At which share of Nb replaced by Zr does the lattice parameter a of Nb3Sn (Pm-3n) reach 5.3531 Å, within 0.0030 Å? Calculations with r2SCAN in VASP are used to find it. The choice of setting is restricted to 0, 4.17, 8.33 and 16.67 %.

A first calculation at 8.33 % yields 5.3296 Å. This is under the target. A second point is needed to see which way to move, so the next run is at 0 %: 5.3019 Å. From the last two runs, a linear estimate gives roughly 15.4 %. The closest setting that can be used is 16.67 %. It yields 5.3523 Å. This is within the tolerance, and the search ends after three runs.